Task: find the biaxial strain in the (110) plane that gives LaCuSeO (P4/nmm) a strain normal to the plane of 0.725 %, within 0.200 %. The answer comes from PBE calculations done in CP2K. A run can be set up at -2, -1, +1 and +2 %, but not at any other setting.

A first run at +2 % gives -1.512 %. So far the result is too low. It is known that a crystal that is stretched in a plane usually gets thinner across it. This points to -1 % as the next setting, which gives 0.821 %. That lies within the tolerance around the target of 0.725 %. The search stops here. If one interpolates between the runs, exactly 0.725 % falls at about -0.88 %.